### Worked exercise: searching crystals that contain gallium for a given shear modulus

Our target is a shear modulus of 20.0 GPa, with a tolerance of 4.0 GPa. The candidates are 10 crystals that contain gallium. We compute their shear moduli one by one with r2SCAN in the unnamed code.

Before starting, we collect the mean nearest-neighbour distance of each candidate. These results come from earlier calculations and appear in the table below.

| candidate | mean nearest-neighbour distance (Å) |
|---|---|
| Ga3InSb4 (Amm2) | 2.679 |
| MgGaInS4 (R3m) | 2.437 |
| GaAlN2 (P4/mmm) | 2.067 |
| MgGa2TeSe3 (P1) | 2.476 |
| Sr6AlGaN6 (P-6) | 2.161 |
| Ga2InP3 (P6_3mc) | 2.392 |
| GaInS2 (P4/mmm) | 2.697 |
| AlGaInP3 (P6_3mc) | 2.396 |
| LaGa2Ag3O6 (C2/m) | 2.067 |
| LaYGa2O6 (P4/mmm) | 2.067 |

Among crystals that contain gallium, a larger mean nearest-neighbour distance mostly goes with a lower shear modulus. This is known from earlier results. It helps us choose the next candidate.

1. First we take Ga2InP3. Its shear modulus is 46.4 GPa.
2. The result exceeds the target. The next candidate should have a larger mean nearest-neighbour distance. We take MgGa2TeSe3, whose mean nearest-neighbour distance is 2.476 Å, and obtain 19.7 GPa.

The tolerance is met. We have found the crystal after two runs.